The aim is to identify the biaxial strain in the (001) plane for which ZnNiCu2 (P4/mmm) exhibits a mean nearest-neighbour distance of 2.479 Å within 0.003 Å. The calculations employ PET-MAD-S 1.6 as implemented in UPET. Calculations could be carried out only at -1, 0, +1 and +2 %.

The first run, at 0 %, gives 2.503 Å. The value obtained so far is too high. Since stretching a crystal usually moves its atoms apart, the next run used −1 %, which gave 2.478 Å. This value lies within the tolerance, and the search therefore ends after two runs. From the interpolated results, exactly 2.479 Å corresponds to a setting of about −0.96 %.